To determine at which pressure the lattice parameter c of TaVO5 (Cmmm) comes to 7.1594 Å (within 0.0020 Å), we performed a series of PBEsol calculations with the unnamed plane-wave code. Runs can be carried out only at 0, 1.5, 3, 4.5 and 6 GPa, with no intermediate settings.

At 6 GPa, the initial run returns 7.1267 Å. It is known that pressure usually shortens the lattice parameters. As the value reached so far is too low, the search moves to the side this points to, where 3 GPa gives 7.1472 Å.

From a straight line through the last two points, the target should lie at roughly 1.2 GPa. The run at 1.5 GPa, the nearest setting available, yields 7.1584 Å. This value is within the tolerance, so the search ends after three runs.